Here the goal is a maximum zone-centre phonon frequency without LO shift of 300.48 cm⁻¹ for CaZn2P2 (P-3m1), within 4.00 cm⁻¹, and the setting to vary is pressure. All runs use PBEsol in GPAW. Keep in mind that calculations could only be done for 0, 5, 10 and 20 GPa.

I began at 5 GPa and got 321.76 cm⁻¹. Since the value is too high and a single point gives no direction, I tried 0 GPa next, which gives 299.88 cm⁻¹. That is within tolerance of the target, so the search stops here. By interpolation between the runs, the setting for exactly 300.48 cm⁻¹ is near 0.14 GPa.